We search 9 crystals of space group P-6m2 that contain chlorine for one with a formation energy of −0.8372 eV/atom, within 0.0300 eV/atom. One candidate at a time is calculated with SevenNet-0 in SevenNet.

Each candidate's mean nearest-neighbour distance is known from earlier calculations. The values are:

```
candidate     mean nearest-neighbour distance (Å)
InCuPCl                                    2.6083
Fe4AsC2Cl                                  2.1483
V4AsC2Cl                                   2.2092
Na3BrCl2                                   2.8881
Cs2TiPCl                                   3.0442
InAgPCl                                    2.7319
NaInPCl                                    2.5096
LiInPCl                                    2.4421
Li2TaNbP2Cl2                               2.5171
```

The choice is guided by earlier results for crystals of space group P-6m2 that contain chlorine. In these, the crystals with a larger mean nearest-neighbour distance mostly have a lower formation energy. The first candidate is Na3BrCl2. Its formation energy comes out as −1.7661 eV/atom. The result is below the target. The next choice is a crystal with a smaller mean nearest-neighbour distance: LiInPCl, at 2.4421 Å. It gives −0.5077 eV/atom. From the last two results, a straight line points to a mean nearest-neighbour distance near 2.5589 Å. Li2TaNbP2Cl2 is nearest among those left, with 2.5171 Å, and gives −0.8243 eV/atom. The result lies within the tolerance around the target, which makes this crystal the answer to the search.